**Choosing the strain along [110] under uniaxial stress that gives TiMoN (I4_1md) a target volume per atom**

We want the strain along [110] under uniaxial stress that brings the volume per atom of TiMoN (I4_1md) to 11.790 Å³, with a tolerance of 0.005 Å³. To find it, we run calculations with PBEsol in SIESTA at several settings. The available settings are limited to -1, 0, +1 and +2 %.

Run one is at +1 % and yields 11.845 Å³. With the result too high, we use a piece of physics: stretching a crystal usually gives it more volume. That puts the next setting at 0 %, and the calculation gives 11.812 Å³.

A linear estimate from the last two runs puts the target at roughly -0.7 %. The nearest setting we can use is -1 %, which gives 11.787 Å³. This meets the target of 11.790 Å³ within the tolerance, which took three runs in all.

To keep track of the steps, the following table gives each run in turn, starting with the first.

```
strain (%)  volume per atom (Å³)
1                         11.845
0                         11.812
-1                        11.787
```